Adjusting the volume per atom of AlIn2AsP2 (P3m1) by varying the biaxial strain in the (0001) plane

The task is to find the biaxial strain in the (0001) plane at which AlIn2AsP2 (P3m1) has a volume per atom of 26.6 Å³, allowing a deviation of 0.1 Å³. To do so, we perform calculations with PBE in VASP. Only the settings -3, -1.5, 0, +1.5 and +3 % are available for the calculations.

A first calculation is made at 0 %. The result is 25.4 Å³. The value so far is too low. We know that stretching a crystal usually gives it more volume, so the next setting to try is +3 %. It gives 26.6 Å³. This lies within the tolerance, and we stop the search at this point.